Which of the crystals that contain silver has the required elastic constant C44

We searched 10 crystals that contain silver for an elastic constant C44 of 22.64 GPa (tolerance 2.00 GPa), calculating one candidate after another with PBEsol in VASP 6.6.1. Earlier calculations give the formation energy of each candidate:

| candidate | formation energy (eV/atom) |
|---|---|
| Cu2AgGe (Heusler) | 0.083 |
| AgW4 (I4/mmm) | 0.451 |
| Ag2HgI4 (P-42m) | -0.420 |
| Ag2AuPd (P-6m2) | -0.042 |
| NiAg3 (Cu3Au type) | 0.180 |
| LiAgGeN2 (P-4m2) | 0.106 |
| K2GaAgF6 (Fm-3m) | -2.418 |
| InAg2Au (P4/mmm) | -0.115 |
| CdAg (CsCl type) | -0.068 |
| AlAgTe2 (P-4m2) | -0.269 |

Going by earlier results for crystals that contain silver, candidates with a higher formation energy should mostly have a higher elastic constant C44, so the choice is made on that basis. We began with NiAg3, which gives 59.78 GPa. Above the target, hence a lower formation energy: Ag2HgI4, with -0.420 eV/atom, gives 10.11 GPa. A straight line through the last two results puts the target at a formation energy of about -0.269 eV/atom. Of those left, AlAgTe2 comes nearest (-0.269 eV/atom), and it gives 21.55 GPa. This meets the target of 22.64 GPa, so it is the crystal in question.